## A crystal with a set longitudinal speed of sound, chosen from crystals of space group C2/m

Which of 11 crystals of space group C2/m has a longitudinal speed of sound of 7.389 km/s, within 0.200 km/s? The longitudinal speed of sound is calculated with PET-OMat-S in UPET 0.3.1, one candidate at a time. The candidates are listed below together with their known mean atomic masses.

| candidate | mean atomic mass (u) |
|---|---|
| TiNb2Al9 | 39.71 |
| Ge4Sn3Se7 | 85.67 |
| AlNi2Cu3O6 | 35.92 |
| Zr2Hf2CN3 | 74.18 |
| ScInN2 | 46.95 |
| Mg2CdC3N6 | 23.42 |
| Sc5In2N7 | 39.46 |
| Cs3LaLu2S6 | 90.00 |
| NiIr7 | 175.53 |
| Cs3La2LuS6 | 86.99 |
| TiTaAl2C4 | 41.35 |

Since earlier results for crystals of space group C2/m show that those with a higher mean atomic mass mostly have a lower longitudinal speed of sound, the mean atomic mass of each candidate offered a guide to where its longitudinal speed of sound would lie.

Starting with Sc5In2N7, the calculation gives 7.879 km/s.

The result is too high. Turning to a higher mean atomic mass, the next candidate is ScInN2 (46.95 u), which gives 7.068 km/s.

This is too low, so a crystal with a lower mean atomic mass is next: TiNb2Al9, whose mean atomic mass is 39.71 u. It gives 7.577 km/s.

The crystal therefore meets the condition, and no further candidates need to be checked.